### Adjustment of pressure to meet a lattice parameter c specification for YCoIr4 (Cmmm)

To find the pressure that brings the lattice parameter c of YCoIr4 (Cmmm) to 4.208 Å (within 0.002 Å), a series of r2SCAN calculations was run in VASP 6.6.1. Only the following settings can be checked: 0, 2.5, 5 and 10 GPa.

Starting at 0 GPa yields 4.226 Å.

At this stage the value is too high. Given that pressure usually shortens the lattice parameters, 2.5 GPa is the setting to try. It returns 4.217 Å.

The next setting comes from a straight line through the last two runs, which hits the target at roughly 5.0 GPa. Nearest available is 5 GPa, with 4.209 Å.

This lies within tolerance of the target of 4.208 Å, and the search ends after three runs.